### Matching a desired electron affinity across sheets that contain zinc

We sought which of 9 sheets that contain zinc has an electron affinity of 4.69 eV, within 0.02 eV, calculating the electron affinity one candidate at a time with PBE+D3(BJ) in Quantum ESPRESSO 7.5.

Earlier calculations provide the mean nearest-neighbour distance for every candidate, as summarized below.

| candidate | form | mean nearest-neighbour distance (Å) |
|---|---|---|
| ZnCd3Cl8 | 2 layers | 2.576 |
| ZnCdBr2Cl2 | single layer | 2.568 |
| ZnCd2Cl6 | 2 layers | 2.551 |
| ZnCdCl4 | 3 layers | 2.510 |
| ZnCl2 | 4 layers | 2.469 |
| MgZnCl4 | 3 layers | 2.480 |
| Zn2PCl | single layer | 2.336 |
| ZnCdBr4 | single layer | 2.672 |
| ZnBi2Se4 | single layer | 2.773 |

For sheets that contain zinc, earlier results indicate that the electron affinity is mostly larger where the mean nearest-neighbour distance is larger. We use this to guide the choice.

Calculated first, ZnCdCl4 has an electron affinity of 3.99 eV. As the result is too low, ZnBi2Se4 was taken next because of its larger mean nearest-neighbour distance, 2.773 Å, and it gives 4.68 eV. The search therefore ends with this crystal, which is the one that was sought.